### Searching among crystals that contain sulfur for a target effective hole mass

We search 11 crystals that contain sulfur for one with an effective hole mass of 1.5 mₑ to within 0.1 mₑ. Candidates are calculated one after another using LAK in VASP 6.6.1. The calculations start from structures that had been relaxed with PBEsol.

The minimum direct gap of each candidate is known from earlier calculations and is listed in the following table.

```json
[
  {"candidate": "MgZn2S3 (Pmn2_1)", "minimum direct gap (eV)": 3.5},
  {"candidate": "TlAg2PS4 (I-42m)", "minimum direct gap (eV)": 2.2},
  {"candidate": "LiLu4AlS8 (F-43m)", "minimum direct gap (eV)": 2.0},
  {"candidate": "MgHg2S3 (Pmn2_1)", "minimum direct gap (eV)": 0.9},
  {"candidate": "CdPb5S6 (C2/m)", "minimum direct gap (eV)": 1.5},
  {"candidate": "Zn5TeS4 (I-4m2)", "minimum direct gap (eV)": 2.1},
  {"candidate": "Cd6TeS5 (P3m1)", "minimum direct gap (eV)": 0.3},
  {"candidate": "NaAg2PS4 (I-42m)", "minimum direct gap (eV)": 2.7},
  {"candidate": "Mg5SeS4 (R3m)", "minimum direct gap (eV)": 3.8},
  {"candidate": "Li6HS2Br (C2)", "minimum direct gap (eV)": 4.5},
  {"candidate": "TiSnS4 (Imma)", "minimum direct gap (eV)": 0.5}
]
```

Among crystals that contain sulfur, a larger minimum direct gap has mostly gone together with a larger effective hole mass in earlier results, and the choice of candidates is guided by this.

We start with Cd6TeS5, which gives 0.3 mₑ. The result lies below the target. Moving to a larger minimum direct gap, we calculate Li6HS2Br (minimum direct gap 4.5 eV) and find 1.5 mₑ. With this result, the crystal sought has been found, after two runs in total.